For WMoSe2S2 (P-6m2), the biaxial strain in the (0001) plane was sought at which the mean nearest-neighbour distance equalled 2.462 Å to within 0.001 Å. The mean nearest-neighbour distance was calculated with PBE+D3(BJ) using the unnamed plane-wave code. The calculations were restricted to -1, -0.5, 0, +0.5 and +1 %, and no other settings were available.

At 0 %, the initial calculation yielded 2.469 Å.

The current value was too high, and because stretching a crystal usually moves its atoms apart, the search turned to the side this implied. At -1 % the result was 2.462 Å.

This met the target of 2.462 Å within the tolerance, and no further runs were made.